## Finding the pressure that gives AlBSbP (P3m1) a chosen band gap

We want the pressure at which AlBSbP (P3m1) has a band gap of 0.42 eV, within 0.02 eV. To find it, runs are made with PBEsol+D3(BJ) in SIESTA. Calculations can be run only at the following settings: 0, 3, 6, 9 and 12 GPa.

A first calculation at 0 GPa yields 0.63 eV. With the first setting already at the limit of the range and its result too high, every remaining candidate lies on one side. Next in line is 6 GPa, with a result of 0.53 eV.

A linear estimate from the last two runs puts the target at roughly 12.6 GPa. We therefore run at 12 GPa, the closest available setting, and obtain 0.30 eV. Drawing a straight line through the last two results, we expect the target at about 8.9 GPa. The nearest setting we can use is 9 GPa. It gives 0.42 eV. The value lies inside the tolerance, so the search finishes with four runs.